**Volume per atom of WSiGeO6 (P2) as a function of strain along [001] under uniaxial stress**

Target: a volume per atom of 16.368 Å³ for WSiGeO6 (P2), within 0.010 Å³. Setting: strain along [001] under uniaxial stress. Method: PBE in VASP. Runs can be done only at -1.5, 0, +1.5 and +3 %, and at no other settings.

The search opens with a run at +3 %. The result is 16.583 Å³. So far the result is too high, and stretching a crystal usually gives it more volume. That points to +1.5 %, and the run there gives 16.529 Å³.

The result moved toward the target without reaching it, so 0 % comes next. It gives 16.456 Å³. A straight line through the last two runs reaches the target at about -1.8 %. The nearest available setting is -1.5 %, which gives 16.362 Å³. At -1.5 % the result is 16.362 Å³, which meets the target of 16.368 Å³. That took four runs.